Calculations with CHGNet 0.3.0 in the chgnet package were used to find at which biaxial strain in the (110) plane the volume per atom of SiO2 (rutile) came to 8.231 Å³, within 0.030 Å³. The settings open to the runs were limited to 0, +1.5, +3 and +4.5 %.

The first run, at 0 %, gave 8.038 Å³. The last value was too low. The next setting, +3 %, was taken from the side indicated by the fact that stretching a crystal usually gives it more volume, and the run gave 8.448 Å³. The straight line through the two latest points met the target at about +1.4 %. At +1.5 %, the nearest available setting, the result was 8.241 Å³. That value was close enough to 8.231 Å³, and the search stopped there, having taken three runs.